Using r2SCAN in VASP, I calculate the minimum direct gap of 13 crystals that contain zinc one by one until one comes to 2.1 eV, within 0.1 eV.

Here is the volume per atom of each candidate, as known from previous calculations.

```
candidate    structure  volume per atom (Å³)
RbZn2BCl2O3        R32                 21.72
Na2Zn2O3        P2_1/c                 12.72
MgZn3Te4          Amm2                 29.83
HfZnCu2S4          I-4                 19.70
Mg2Zn3O5            Cm                 11.83
CaZn2P2          P-3m1                 19.03
Sc3Zn2InO8        R-3m                 12.17
Hf2Zn2GeO8        C2/m                 11.95
Zn5Te4Se          Imm2                 27.32
Zn2CdHg3Te6       P3m1                 33.16
ZnIn4As4S          R3m                 26.92
ZnSnP2           P-4m2                 22.55
ZnBeHgTe3           Cm                 28.42
```

I choose the candidates using a trend from earlier results: among crystals that contain zinc, the minimum direct gap is mostly smaller where the volume per atom is larger.

I begin the search with Zn2CdHg3Te6 and obtain 0.2 eV. The result is below the target. I therefore choose ZnSnP2, with a smaller volume per atom of 22.55 Å³, and get 0.9 eV. This is too low, so I take a crystal with a smaller volume per atom next: Na2Zn2O3, whose volume per atom is 12.72 Å³. It gives 1.6 eV. Since the value is too low, I move to Mg2Zn3O5, whose volume per atom is smaller at 11.83 Å³. The result is 2.1 eV. That fits 2.1 eV within the tolerance, and the search ends after four runs.